For ZrGe3O8 (P2/m), we want the share of Ge replaced by Si at which its lattice parameter c equals 9.122 Å within 0.010 Å. Runs with PBEsol in VASP 6.6.1 settle this. The settings available for the runs were 0, 33.3, 66.7 and 100 %, and no others.

At 66.7 %, the first calculation gives 8.921 Å. Since the value is too low and one run leaves the direction open, we add a run at 100 %, giving 8.865 Å. The step went in the wrong direction. We turn around and run at 33.3 %, which gives 9.054 Å. A straight line through the last two runs reaches the target at about 9 %. The nearest available setting is 0 %, which gives 9.119 Å. Since the result now agrees with the target within the tolerance, no further runs are needed.